The lattice parameter a of CdO (CsCl type) should reach 2.8953 Å within 0.0030 Å. The pressure is varied to find the point. Method: r2SCAN-L, program: VASP. Calculations can be done for 0, 3, 6 and 12 GPa and for no other settings.

Run 1, at 0 GPa: 2.9139 Å.

The value so far is too high. It is known that pressure usually shortens the lattice parameters. So the next setting is 3 GPa. It gives 2.8942 Å.

This is within the tolerance. The search ends here.

Between the runs, interpolation gives about 2.83 GPa for exactly 2.8953 Å.